We want the pressure at which Sn (diamond) has a density of 5.89 g/cm³, give or take 0.03 g/cm³, and find it with PBEsol in Quantum ESPRESSO. The runs are restricted to 0, 2, 4 and 6 GPa. No other settings can be used.

The first run, at 0 GPa, gives 5.63 g/cm³.

As pressure raises the density, and the result so far is too low, 4 GPa is tried next. It yields 6.10 g/cm³.

On a straight line through the two most recent points, the target would be met at about 2.2 GPa. The closest available setting, 2 GPa, gives 5.88 g/cm³.

The result lies within the tolerance, which ends the search after three runs.